The volume per atom of Bi3SbTe5Se (Cm) is to reach 32.22 Å³, within 0.04 Å³, by a suitable choice of biaxial strain in the (100) plane. Calculations with PET-OMat-S+D3(BJ) in UPET 0.3.1 find it. Runs are possible only at -1, 0, +1 and +2 %.

Run 1, at 0 %, gives 32.51 Å³. So far the result is too high, and stretching a crystal usually gives it more volume. This points to -1 %, which gives 32.23 Å³. Close enough to 32.22 Å³, within the tolerance. Done.